### Search over biaxial strain in the (110) plane for the Drude plasma energy of MgAg (CsCl type)

Goal: find the biaxial strain in the (110) plane at which the Drude plasma energy of MgAg (CsCl type) reaches 8.368 eV, within 0.004 eV. Calculated with PBE in VASP. We can compute at 0, +0.8, +1.6 and +2.4 % and at no other settings.

Run 1, at 0 %, gives 8.416 eV. The value from the first run was too high. That run was already at an end of the available settings. So the search moves to the one side left. Next is +1.6 %, with 8.366 eV. This meets the target of 8.368 eV. Done after two runs. Interpolated: 8.368 eV exactly at about +1.536 %.